## Tuning of the density of CeO2 (fluorite) by strain along [110] under uniaxial stress

Sought is the strain along [110] under uniaxial stress at which CeO2 (fluorite) has a density of 7.022 g/cm³, within 0.004 g/cm³. Calculations with PET-OMat-S in UPET 0.3.1 are used. Only -2, -1, 0, +1 and +2 % are supported as settings for new runs.

At 0 %, a value of 7.011 g/cm³ is obtained.

It is known that stretching a crystal usually lowers its density. With the current value too low, -1 % was therefore chosen next, and 7.031 g/cm³ was obtained.

No setting meets the target. The target of 7.022 g/cm³ lies between the results for the neighbouring settings -1 % and 0 %, but neither result is within the tolerance. The closest is -1 %, with 7.031 g/cm³. A straight-line interpolation between the two reaches the target at about -0.6 %.